This search determines the strain along [110] under uniaxial stress that brings the transverse strain of NaLaMn2O6 (P4/mmm) to −0.398 % (tolerance 0.040 %). Each run is a PBEsol calculation in VASP. Runs are available only at -1.6, -0.8, +0.8 and +1.6 %.

At +0.8 %, the starting point, the result is −0.212 %. Because a crystal that is stretched in one direction usually shrinks across it, a value that is too high calls for a move toward +1.6 %. That run gives −0.416 %. The search ends at +1.6 %, where the value of −0.416 % is within tolerance.